**Search among crystals of three elements for a wanted band gap**

This search went through 11 crystals of three elements to find one with a band gap of 2.65 eV, within 0.20 eV, with the band gap obtained for each candidate in turn from HSE06 calculations in the unnamed plane-wave code. Before these calculations, the structures were relaxed with PBE. The known mean atomic mass of each candidate is given below.

\begin{tabular}{lrr}
\hline
candidate & structure & mean atomic mass (u) \\
\hline
NiCu2Se3 & P-6m2 & 70.4 \\
CsNiCl3 & P6\_3/mmc & 59.6 \\
MnPbSe2 & I4\_1/amd & 105.0 \\
RuPbO3 & cubic perovskite & 71.3 \\
Sc4AlN5 & I4/mmm & 27.7 \\
Y3InN4 & R-3m & 54.7 \\
Ga2SbAs & R3m & 84.0 \\
TaAlO4 & Cmc2\_1 & 45.3 \\
HgReO3 & cubic perovskite & 87.0 \\
Sc4In3N7 & C2/m & 44.5 \\
ScNbO4 & P2/c & 33.6 \\
\hline
\end{tabular}

For crystals of three elements, earlier results had shown that the mean atomic mass and the band gap mostly moved in opposite directions, with a higher mean atomic mass giving a smaller band gap. We relied on this when choosing. The first candidate was HgReO3, whose band gap came out at 0.00 eV. Since the value was too low, the next candidate had a lower mean atomic mass. This was Y3InN4, with a mean atomic mass of 54.7 u, and it gave 1.91 eV. Drawing a straight line through the last two results gave a mean atomic mass of about 42.2 u for the target. We chose Sc4In3N7, whose mean atomic mass of 44.5 u was nearest among those left, and obtained 2.57 eV. This crystal met the requirement, and no further candidates were checked.